Here the task is to tune the pressure until the density of Li4ZnCd3As4 (P-43m) is 5.124 g/cm³, within 0.020 g/cm³. The runs are done with MACE-MPA-0 in MACE. Keep in mind that runs exist for 0, 2, 4 and 6 GPa only.

The calculation at 0 GPa comes out at 4.960 g/cm³.
So far the value is too low. Since pressure raises the density, the next run uses 4 GPa, which gives 5.283 g/cm³.
A straight line through the last two runs reaches the target at about 2.0 GPa. The nearest available setting is 2 GPa, which gives 5.132 g/cm³.
The result is within the tolerance, and the search is finished after three runs.